### Screening films that contain gallium for a given electron affinity

Among 9 films that contain gallium, we look for an electron affinity of 4.3 eV within 0.1 eV, calculating one candidate after another with PBEsol in Quantum ESPRESSO.

Earlier calculations give the band gap of each candidate:

```
candidate,crystal structure,film,band gap (eV)
AlGa2In2P5(010),Imm2,6.0 Å,0.2
Sc3Ga2N5(110),I4/mmm,8.8 Å,0.7
Al2Ga3As2P3(100),Imm2,5.9 Å,0.2
Sc2GaN3(010),Immm,4.5 Å,1.3
GaInCu2O4(10-10),P-3m1,13.6 Å,0.4
GaIn4As4P(100),I-4m2,6.3 Å,0.2
GaIn3P4(010),Cm,8.1 Å,1.6
Ga5As3P2(100),Imm2,5.9 Å,0.2
VGaS4(110),Cmcm,16.9 Å,0.6
```

Among films that contain gallium, a larger band gap has mostly gone with a smaller electron affinity in earlier results, and the search uses this as a guide. Starting with VGaS4(110), we obtain 3.8 eV. Since the value is below the target, we turn to AlGa2In2P5(010), with a smaller band gap of 0.2 eV. It returns 5.0 eV. The straight line through the last two results reaches the target at a band gap of about 0.4 eV. Next is GaInCu2O4(10-10), whose band gap of 0.4 eV is nearest, and the result is 4.7 eV. The search ends without a match. From the results so far and the rule that guided the search, the wanted crystal should have a band gap between 0.4 eV and 0.6 eV, but none of the untried candidates lies in that range. The closest result was that of GaInCu2O4(10-10), at 4.7 eV.